Searching crystals of three elements for a chosen band gap

In this example, the question is which of 10 crystals of three elements has a band gap of 2.98 eV, within 0.20 eV. We calculate the band gap for one candidate at a time, using r2SCAN+D4 in the unnamed code. Before we start, let's look at the volume per atom of each candidate, as found in earlier calculations.

| candidate | structure | volume per atom (Å³) |
|---|---|---|
| AlGaO3 | R32 | 9.0 |
| CsClO3 | R3m | 19.2 |
| In2PN | Pmn2_1 | 19.9 |
| AlIn3N4 | Cm | 14.1 |
| AgBiS2 | R-3m | 21.9 |
| Ga4AsP3 | Amm2 | 20.6 |
| Mg2SiO4 | spinel | 9.3 |
| Al2TeS2 | I4_1md | 25.2 |
| CaMg2N2 | P-3m1 | 13.0 |
| AlGaBi2 | I-42d | 31.8 |

Earlier results for crystals of three elements show that those with a larger volume per atom mostly have a smaller band gap. We can use this to guide the choice.

We begin with AlGaBi2. Its calculated band gap is 0.00 eV. That falls short, so the next candidate is AgBiS2, with a smaller volume per atom of 21.9 Å³. Its result is 0.77 eV. Because the result is too low, we choose AlIn3N4, whose volume per atom of 14.1 Å³ is smaller. Its result is 0.76 eV. This time the rule of thumb did not hold: AlIn3N4 took us further from the target. Clearly the volume per atom is not the only factor, so we go on. Because the result is too low, we choose AlGaO3, whose volume per atom of 9.0 Å³ is smaller. Its result is 5.05 eV. Using a straight line through the two latest results, the estimate is a volume per atom of about 11.5 Å³. Of the candidates left, CaMg2N2 (13.0 Å³) is closest, and its result is 2.82 eV. This crystal matches the target, which ends the search after five runs.